Which of 13 crystals of space group P-4m2 has a band gap of 0.408 eV, within 0.060 eV? The candidates were calculated one at a time with PBEsol in Elk to answer this. Before these calculations, all structures were relaxed with PBE.

The candidates are listed below together with their mean atomic mass, known in advance.

| candidate | mean atomic mass (u) |
|---|---|
| ScNbO4 | 33.64 |
| Al2AsP | 39.96 |
| NbGe2Sn | 89.22 |
| GaAlP2 | 39.66 |
| LuNbO4 | 55.31 |
| Cd2SeS | 83.96 |
| Ga2SbAs | 84.03 |
| Cd2TeS | 96.12 |
| AlInAs2 | 72.91 |
| SiGe2Sn | 73.01 |
| AlInBi2 | 139.94 |
| InAlSb2 | 96.33 |
| Cd2TeSe | 107.85 |

The choice of candidates was guided by a trend seen earlier for crystals of space group P-4m2: where the mean atomic mass is higher, the band gap is mostly smaller.

GaAlP2 is taken first, and its band gap comes to 1.504 eV. To bring the value down, the search moves to a higher mean atomic mass and takes NbGe2Sn (89.22 u), which gives 0.000 eV. The two most recent results, joined by a straight line, point to a mean atomic mass near 75.78 u, and SiGe2Sn, with 73.01 u the closest of those left, gives 0.000 eV. As the result falls short of the target, LuNbO4, with a lower mean atomic mass of 55.31 u, is calculated next and gives 1.380 eV. A linear estimate based on the last two results suggests a mean atomic mass of about 67.78 u. The nearest remaining candidate is AlInAs2, at 72.91 u, with a result of 0.415 eV. The value is close enough to 0.408 eV to identify this crystal as the one sought, after five runs.